Which of 11 crystals that contain aluminium has a minimum direct gap of 1.7 eV, within 0.1 eV? We calculate the minimum direct gap for one candidate at a time with PBE in CP2K. A relaxation with PBEsol precedes these calculations and supplies the crystal structures. Below, each candidate appears with its known mean atomic mass.

```
candidate    structure  mean atomic mass (u)
AlIn5As2P4          Cm                    73
AlGaInP3        C222_1                    51
AlGaSbP             Pm                    62
Al3Ga2Sb5           C2                    83
La2LuAlO6           Pm                    58
Al5In2N7         I-4m2                    33
Al4In3As4P3        R3m                    60
LuAl2InO6           Cm                    44
Al5GaAs6          P3m1                    55
Ca2TaAlO6       P4/mmm                    38
TiAl2Ru          F-43m                    51
```

The choice follows a trend in earlier results for crystals that contain aluminium: where the mean atomic mass is higher, the minimum direct gap is mostly smaller. We start with Al3Ga2Sb5, which gives 1.0 eV. This is too low, so the next candidate has a lower mean atomic mass: AlGaSbP, at 62 u. It gives 0.5 eV. The value for AlGaSbP departs from the target instead of approaching it, so the mean atomic mass alone does not guide the search reliably. Further candidates follow. Since the value is too low, the next choice is LuAl2InO6, with a lower mean atomic mass of 44 u. The calculation returns 3.1 eV. Joining the last two results by a straight line gives a mean atomic mass of roughly 54 u. We take Al5GaAs6 (55 u), the nearest candidate left, and obtain 1.2 eV. Too low, so we turn to AlGaInP3, whose mean atomic mass of 51 u is lower. It gives 1.7 eV. After five runs, AlGaInP3 reaches 1.7 eV and so meets the target of 1.7 eV.